The task is to identify which of 10 crystals that contain hafnium reaches a formation energy of -2.5069 eV/atom within 0.0900 eV/atom. Calculations with PBE in GPAW 26.7.0 treat one candidate at a time.

For all candidates, the mean atomic mass is already available, as listed below.

```
candidate	structure	mean atomic mass (u)
Hf2CN	Pmmn	95.75
MgHfO3	Cmce	50.16
HfTaSi	Amm2	129.17
HfNbSi2	Pmc2_1	81.89
Hf3Zn	Pmm2	150.21
HfMoSi	Pnma	100.84
HfTiSi2	Pmc2_1	70.63
Zr3Hf2Se10	C2/m	94.69
HfV3O8	Cmmm	38.28
HfTaWC3	C2/c	96.55
```

The choice of candidates is guided by earlier results for crystals that contain hafnium, in which a higher mean atomic mass mostly coincides with a higher formation energy.

The first candidate is HfNbSi2, with a formation energy of -0.6792 eV/atom. To bring the value down, the next candidate is HfV3O8, with a lower mean atomic mass of 38.28 u. Its result is -2.5362 eV/atom. With this result the search for a crystal matching -2.5069 eV/atom is complete.